Matching a desired minimum direct gap within a set of crystals that contain sulfur

The question here is which of 12 crystals that contain sulfur has a minimum direct gap of 1.660 eV, within 0.090 eV. The minimum direct gap is calculated one candidate at a time with LDA in Quantum ESPRESSO. The crystal structures used here had been relaxed beforehand with r2SCAN.

Known values of the mean atomic mass for the candidates are collected in this table.

| candidate | structure | mean atomic mass (u) |
|---|---|---|
| CaS2 | I4/mmm | 34.73 |
| La2CdS4 | spinel | 74.07 |
| ZnH2SO5 | P-1 | 19.94 |
| Zn3CdSeS3 | Amm2 | 60.46 |
| Zn2CdSe2S | Imm2 | 72.20 |
| TlBS3 | P2_1/c | 62.27 |
| Cu4SiGeS6 | P1 | 45.60 |
| Li4SiGeS6 | P1 | 26.74 |
| Cd4Se3S | P3m1 | 89.83 |
| Ag3AsS3 | R3c | 70.67 |
| Be3CdSeS3 | Amm2 | 39.32 |
| Pd2TeSeS2 | Pc | 80.59 |

Earlier results for crystals that contain sulfur show that those with a higher mean atomic mass mostly have a smaller minimum direct gap. This guides the choice of the next candidate.

We start with Pd2TeSeS2, which gives 0.831 eV.

This is too low, so a crystal with a lower mean atomic mass is next: TlBS3, whose mean atomic mass is 62.27 u. It gives 1.676 eV.

It matches the target of 1.660 eV within the tolerance, and the search stops after two runs.